Selecting from crystals of the Cu3Au type by transverse speed of sound

We search 8 crystals of the Cu3Au type for a transverse speed of sound of 1.51 km/s within 0.08 km/s, calculating each candidate separately with optB88-vdW in VASP.

Earlier calculations give the mean nearest-neighbour distance of each candidate, listed below.

| candidate | mean nearest-neighbour distance (Å) |
|---|---|
| FeCo3 | 2.49 |
| NbIr3 | 2.78 |
| Al3Co | 2.68 |
| Fe3As | 2.61 |
| YIn3 | 3.28 |
| CuAu3 | 2.86 |
| Co3W | 2.54 |
| YSn3 | 3.34 |

Among crystals of the Cu3Au type, a larger mean nearest-neighbour distance mostly goes with a lower transverse speed of sound, according to earlier results. The search uses this to pick candidates.

First, we calculate Al3Co and obtain 3.72 km/s. Too high, so we choose YSn3, whose mean nearest-neighbour distance is larger at 3.34 Å. Its result is 1.51 km/s. The result falls within the tolerance of the target, so this crystal is the one sought, found after two runs.